The target was a Drude plasma energy of 9.3 eV, within 0.3 eV, among 11 elemental crystals. Calculations used PBEsol in VASP, one candidate at a time.

The table below records the Fermi velocity of each candidate, taken from earlier calculations.

\begin{tabular}{lrr}
\hline
candidate & structure & mean Fermi velocity (×10⁵ m/s) \\
\hline
Co & fcc & 3.726 \\
Sc & R-3m & 2.079 \\
Ag & fcc & 14.215 \\
Sn & bcc & 14.949 \\
Pd & R-3m & 2.355 \\
Cr & bcc & 5.404 \\
Ag & Cmcm & 13.043 \\
Ru & R-3m & 5.479 \\
Pt & R-3m & 3.470 \\
Sr & bcc & 2.897 \\
Al & I4\_1/amd & 13.805 \\
\hline
\end{tabular}

The search drew on earlier results for elemental crystals, in which a higher Fermi velocity mostly coincided with a higher Drude plasma energy. Candidate 1, Sr, gave a Drude plasma energy of 2.5 eV. The result lay below the target. The next candidate, Sn, had a higher Fermi velocity (14.949 ×10⁵ m/s) and gave 11.6 eV. The last two results, joined by a straight line, pointed to a Fermi velocity of about 11.903 ×10⁵ m/s. Among the remaining crystals, Ag (Cmcm) was closest at 13.043 ×10⁵ m/s, giving 9.1 eV. With this result inside the tolerance, the crystal was identified and no further candidates were examined. The search used three runs.